Finding the biaxial strain in the (001) plane that gives SnPbO2 (P4mm) the wanted maximum zone-centre phonon frequency without LO shift

For SnPbO2 (P4mm), the task is to tune the biaxial strain in the (001) plane until the maximum zone-centre phonon frequency without LO shift is 367.0 cm⁻¹ to within 3.0 cm⁻¹. The calculations were done with rev-vdW-DF2 in VASP. Keep in mind that runs are only possible at 0, +1.2, +2.4 and +3.6 %, so the answer has to be one of those settings.

The first run, at +1.2 %, gives 405.4 cm⁻¹. Too high. With only one point it isn't clear which way to move, so I tried +3.6 % next and got 367.7 cm⁻¹. Good enough, as it's inside the tolerance, and the search ends there.